Tuning the volume per atom of HfSnS4 (P2/m) by share of S replaced by Te

For HfSnS4 (P2/m), the share of S replaced by Te that gives a volume per atom of 26.1 Å³, within 0.5 Å³, is sought with r2SCAN+D3(BJ) calculations in VASP 6.6.1. The search is limited to runs at 0, 25, 50, 75 and 100 %.

The search starts at 100 % and gets 32.3 Å³. The first run used the extreme setting and gave a value that is too high, so only settings on one side remain. The next is 75 %, which gives 30.6 Å³. A straight line through the last two runs reaches the target at about 9 %. The nearest available setting, 0 %, gives 22.8 Å³. A linear estimate from the last two runs puts the target near 32 %. The closest setting, 25 %, yields 25.8 Å³. The result lies within tolerance, and the search is complete after four runs.